### A hunt through crystals that contain carbon for a given longitudinal speed of sound

Among 14 crystals that contain carbon, we seek one whose longitudinal speed of sound is 7.882 km/s, within 0.100 km/s. Calculations with PBE in the unnamed plane-wave code check the candidates one at a time.

The volume per atom of every candidate is already known from earlier calculations. Here they are.

| candidate | volume per atom (Å³) |
|---|---|
| Nb2SiC (P4/mmm) | 14.193 |
| Si4Ge4SnC (Imm2) | 20.636 |
| Nb3CN2 (C2/m) | 10.995 |
| NbC (rock salt) | 11.278 |
| TiTaC2 (P4/mmm) | 10.729 |
| VSiC2 (P3m1) | 11.034 |
| Hf3CN2 (I4/mmm) | 12.045 |
| HfNbC2 (P4/mmm) | 11.873 |
| W2SiC (P4/mmm) | 13.213 |
| VC (rock salt) | 8.966 |
| ZrSnC2 (P3m1) | 16.516 |
| SiSn3C4 (P-43m) | 14.720 |
| HfMoCN (P-3m1) | 11.504 |
| HfTa2C3 (Immm) | 11.598 |

Earlier results for crystals that contain carbon show a pattern. Those with a larger volume per atom mostly have a lower longitudinal speed of sound. This guides the choice of the next candidate.

The search begins with W2SiC. The calculation gives 5.199 km/s. The result is below the target. We turn to a crystal with a smaller volume per atom: VC, at 8.966 Å³. Its result is 10.126 km/s. Draw a straight line through the last two points. It reaches the target at a volume per atom of roughly 10.900 Å³. Nb3CN2, at 10.995 Å³, is the closest match left. It gives 7.927 km/s. So the search has found its crystal. It took three runs.